**Tuning the minimum direct gap of BaCu2O2 (I4_1/amd) through the strain along [100] under uniaxial stress**

The task was to set the strain along [100] under uniaxial stress so that BaCu2O2 (I4_1/amd) had a minimum direct gap of 3.504 eV, within 0.004 eV. Calculations with GLLB-SC in GPAW 26.7.0 answered it. We did not relax the structures here. That had been done earlier with r2SCAN. The available settings were -1, 0, +1 and +2 %. No others could be used.

First we tried 0 %. That gave 3.531 eV. This was too high. With one run only, the direction was unknown. A run at -1 % gave 3.560 eV.

The linear estimate from the last two runs was about +0.9 %. The nearest setting we could use was +1 %. There the value was 3.501 eV. This lay within the tolerance of the target, so we stopped.

The table below lists all runs in the order they were made.

\begin{tabular}{lr}
\hline
strain (\%) & minimum direct gap (eV) \\
\hline
0 & 3.531 \\
-1 & 3.560 \\
1 & 3.501 \\
\hline
\end{tabular}